Search of crystals that contain oxygen for a wanted minimum direct gap

To find a crystal among 13 crystals that contain oxygen with a minimum direct gap of 1.26 eV (within 0.10 eV), I calculated candidates one at a time using PBE+U in GPAW 26.7.0.

The table below lists the mean nearest-neighbour distance of each candidate, as known from earlier calculations.

```
candidate,structure,mean nearest-neighbour distance (Å)
WMoO6,P4mm,1.812
TaSbO5,Pm,1.936
AlAgO2,R-3m,1.990
CaO,rock salt,2.419
MgO,rock salt,2.127
ScInCu2O4,P-3m1,1.939
AlInCu2O4,P2/m,1.921
LuInCu2O4,P-3m1,1.953
TaNbO5,Pm,1.928
MoTeO6,P4mm,1.855
GaCuO2,P6_3/mmc,1.920
ScGaCu2O4,P-3m1,1.923
SrHfO3,cubic perovskite,2.250
```

The choice is guided by a trend seen in earlier results for crystals that contain oxygen: a larger mean nearest-neighbour distance mostly goes with a larger minimum direct gap.

1. For GaCuO2, the first candidate, the calculation gives 2.06 eV.
2. Since the result is above the target, I picked WMoO6, with a smaller mean nearest-neighbour distance of 1.812 Å, and got 0.16 eV.
3. From a linear estimate, the target should be near a mean nearest-neighbour distance of 1.875 Å. Among the remaining crystals, MoTeO6 (1.855 Å) is closest and gives 1.33 eV.

Close enough: this is the crystal that was wanted.